Finding the share of As replaced by Sb that gives Al5As4P (Imm2) a target lattice parameter c

We look for the share of As replaced by Sb at which Al5As4P (Imm2) has a lattice parameter c of 5.81 Å, within 0.02 Å, and run PBEsol calculations in VASP 6.6.1 to find it. For this question, the data set offers runs at 0, 25, 50, 75 and 100 % and nowhere else.

The search begins at 25 %, which gives 5.72 Å. Since the value is too low and one run gives no direction, the next run goes to 0 %. It returns 5.63 Å.

From a linear estimate through the last two points, the target lies near 50 %. We take 50 %, the nearest setting, and get 5.82 Å. With this result inside the tolerance, the search is complete.